At which strain along [001] under uniaxial stress does the volume per atom of AlP (zinc blende) reach 20.59 Å³, within 0.01 Å³? To answer this, we ran PET-OMAD-S calculations in UPET. Keep in mind that results exist only at -2, -1, 0, +1 and +2 %.

The first run, at 0 %, gives 20.46 Å³. So far the result is too low. We know that stretching a crystal usually gives it more volume, so the search moves to +2 %. That run gives 20.59 Å³. That meets the target: at +2 % the value is 20.59 Å³, after two runs.